Search over biaxial strain in the (010) plane for a target volume per atom of NaMnO2 (P2/c)

For NaMnO2 (P2/c), I searched for the biaxial strain in the (010) plane that brings the volume per atom to 10.265 Å³ ± 0.020 Å³. All runs used PBEsol in VASP 6.6.1. I can only run calculations at the following settings: -2.4, -1.6, -0.8 and 0 %.

Starting point: 0 %, result 10.630 Å³. At this point the result is too high. I know that stretching a crystal usually gives it more volume, so the next setting to try is −0.8 %. It gave 10.508 Å³.

A straight line through the last two runs reaches the target at about −2.39 %. The nearest available setting is −2.4 %, which gave 10.273 Å³. The result lies within the tolerance of the target, so no further runs are needed.